**Selecting from crystals that contain sulfur by formation energy**

We now ask which of 14 crystals that contain sulfur has a formation energy of −1.5937 eV/atom, within 0.0700 eV/atom, calculating the formation energy for one candidate at a time with r2SCAN in GPAW 26.7.0.

The mean atomic mass of each candidate is known beforehand and is listed below.

```
candidate          mean atomic mass (u)
Zn2BeS3 (P3m1)                    39.33
HfPbSb2S2 (P4mm)                 115.56
Na3AsS4 (P-43m)                   34.02
ZrWS4 (Pc)                        67.22
Mg2CdSe2S (Imm2)                  58.50
CaMgS2 (P4/mmm)                   32.13
GaBiTeS2 (Imm2)                   94.08
Al2Hg3S6 (R3)                     77.10
Cd5SeS4 (Cm)                      76.93
MgHg2S3 (P3m1)                    86.94
Lu2Y2S5O (C2)                     70.41
Mg2SeS (Pmmn)                     39.91
Ga2TeS (Fmmm)                     74.78
Zn2Hg2SeS3 (P3m1)                 88.39
```

Within crystals that contain sulfur, earlier results show that a higher formation energy is mostly found together with a higher mean atomic mass, and we let this guide the choice.

We start with Mg2CdSe2S, whose formation energy comes out as −1.2741 eV/atom. As the last result is too high, we pick Mg2SeS, whose mean atomic mass of 39.91 u is lower, and find −1.5717 eV/atom. That falls within the tolerance, so the search ends here with this crystal after two runs.